For ZrGeO4 (I-4m2), the pressure is adjusted until the calculated maximum zone-centre phonon frequency without LO shift lies within 2.0 cm⁻¹ of 753.3 cm⁻¹. All runs use PBEsol in VASP 6.6.1. The set of permitted settings is restricted to 0, 2, 4, 6 and 8 GPa.

A first calculation at 0 GPa returns 717.4 cm⁻¹. An extreme setting was used first and gave a value below the target. The search is thus confined to the settings on the opposite side, of which 2 GPa is taken next. It yields 730.0 cm⁻¹.

A straight line through the last two runs reaches the target at about 5.7 GPa. The nearest available setting is 6 GPa, which gives 753.6 cm⁻¹. The result lies within the tolerance, so the search ends here.

All runs described above are listed below in the order in which they were made.

```
pressure (GPa)  max. phonon at Γ, no LO shift (cm⁻¹)
0                                              717.4
2                                              730.0
6                                              753.6
```